We want the share of Ga replaced by Al at which Ga5InN6 (Cm) has a volume per atom of 11.53 Å³, give or take 0.04 Å³, and find it with PBE+D3(BJ) in CP2K. Any answer must be taken from the settings that can actually be run, which are 40, 60, 80 and 100 %.

Starting at 100 %, the result is 11.24 Å³. The first run used the setting at one end of the range, and its value came out too low. That leaves only the settings on one side, so 80 % is tried next. It gives 11.45 Å³.

The direction was right but the step too short. A run further on, at 60 %, gives 11.67 Å³. The search ends without a match. 60 % and 80 % are adjacent settings whose results bracket 11.53 Å³, yet both fall outside the tolerance. 80 % comes closest, giving 11.45 Å³. Interpolating linearly between them puts the target at roughly 73 %.